Search among films that contain sulfur for a set electron affinity

Which of these 10 films that contain sulfur has an electron affinity of 3.8 eV, within 0.1 eV? We calculate the electron affinity one candidate at a time, using revPBE in GPAW 26.7.0. All geometries come from a prior relaxation with PBE. Band gap for each candidate, known from earlier calculations:

| candidate | crystal structure | film | band gap (eV) |
|---|---|---|---|
| InAgS2(110) | I-42d | 8.4 Å | 1.237 |
| SrMgS2(001) | – | 12 Å, Mg at the surface | 1.891 |
| CuInS2(110) | I-42d | 7.9 Å | 0.700 |
| SrS(001) | – | 12 Å, Sr at the surface | 2.686 |
| SnS(010) | Pnma | 6.0 Å | 0.882 |
| ZnCdSeS(11-20) | P3m1 | 6.2 Å | 2.111 |
| Ge2TeS(010) | Cm | 10.1 Å | 0.887 |
| ZnCdHgS3(11-20) | P3m1 | 8.2 Å | 1.509 |
| CoSbS(001) | P2_13 | 11.7 Å | 0.191 |
| NaYS2(11-20) | R-3m | 8.0 Å | 2.538 |

For films that contain sulfur, earlier results show a trend: those with a larger band gap mostly have a smaller electron affinity. The search uses this.

The first run is on InAgS2(110). It gives 4.5 eV. Too high. We choose SrMgS2(001), with a larger band gap of 1.891 eV. It gives 4.0 eV. Linear estimate from the last two results: band gap near 2.153 eV. Closest remaining candidate: ZnCdSeS(11-20), at 2.111 eV. Result: 3.8 eV. This is the crystal in question, and the search is done.